Target: a density of 8.060 g/cm³ for Rh3Te8 (R-3), within 0.004 g/cm³. Parameter: strain along [1-100] under uniaxial stress. Method: PET-OMat-S in UPET. Only the settings -2.25, -1.5, -0.75 and 0 % can be run.

At 0 %, the calculated value is 7.976 g/cm³.

So far the value is too low. It is known that stretching a crystal usually lowers its density. The next setting is therefore -0.75 %, which gives 8.002 g/cm³.

A straight line through the last two runs reaches the target at about -2.42 %. The nearest available setting is -2.25 %, which gives 8.060 g/cm³.

The result is within the tolerance, so no further runs are needed. Total: three runs.